Looking through crystals that contain gallium for a given minimum optical phonon frequency

Which of these 8 crystals that contain gallium has a minimum optical phonon frequency of 164.57 cm⁻¹, within 4.00 cm⁻¹? We find out by running r2SCAN in the unnamed plane-wave code on one candidate at a time. From earlier calculations we already have the mean nearest-neighbour distance of each candidate, and we put them in a table.

```
candidate           mean nearest-neighbour distance (Å)
KNaGa2Te4 (I422)                                 2.8588
Ga5Sb4As (R3m)                                   2.5917
Ba2TaGaO6 (P4/mmm)                               2.1413
GaIn6Sb7 (R3m)                                   2.7978
Al2Ga2SiO8 (C2/m)                                1.7716
AlGaIn4P6 (P3m1)                                 2.4587
GaAgO2 (P6_3/mmc)                                2.0204
AlGa4N5 (I-4m2)                                  1.9305
```

For crystals that contain gallium, earlier results tell us something useful: when the mean nearest-neighbour distance is larger, the minimum optical phonon frequency is mostly lower. So we let the mean nearest-neighbour distance steer the search. Our first calculation, for Ga5Sb4As, gives a minimum optical phonon frequency of 35.97 cm⁻¹. That is too low, so we pick a crystal with a smaller mean nearest-neighbour distance: Al2Ga2SiO8, at 1.7716 Å, which gives 163.31 cm⁻¹. That is the one we want, so we stop the search after two runs.